**Screening crystals that contain hafnium by formation energy**

Question: which of 17 crystals that contain hafnium reaches a formation energy of −0.956 eV/atom, within 0.100 eV/atom? I answer it one calculation at a time, with PBEsol in CP2K.

The table gives the known mean atomic mass of every candidate.

```
candidate	mean atomic mass (u)
HfTa3Si2Ge2 (Pm)	115.35
Ba2HfVO6 (P4/mmm)	60.01
ZrHfTi2N4 (P4/mmm)	52.68
Hf2P2S (P-3m1)	90.20
ZrHf2Pb3O9 (Cm)	80.92
HfGeO4 (Pc)	52.52
Zr2HfPb3O9 (P3m1)	75.10
Ba2HfPbO6 (P4/mmm)	75.63
Sr4HfNb3O12 (P-1)	49.98
ZrHf2Pb3O9 (Cmmm)	80.92
HfTi2Nb2N5 (R-3m)	53.01
Zr2HfTiO8 (P-42m)	44.73
HfWO5 (Pm)	63.19
HfTiPb2O6 (Fm-3m)	73.68
HfW2Si3Ge3 (I4mm)	94.26
HfTiW2O8 (Pm)	60.17
Zr3HfSi2Ge2 (Pm)	81.70
```

I rely on a trend seen in earlier results for crystals that contain hafnium: a higher mean atomic mass usually means a higher formation energy.

Sr4HfNb3O12 comes first. It gives −3.068 eV/atom.

Below target. The next choice is Hf2P2S, with a higher mean atomic mass of 90.20 u, giving −0.935 eV/atom.

Hf2P2S meets the target with −0.935 eV/atom.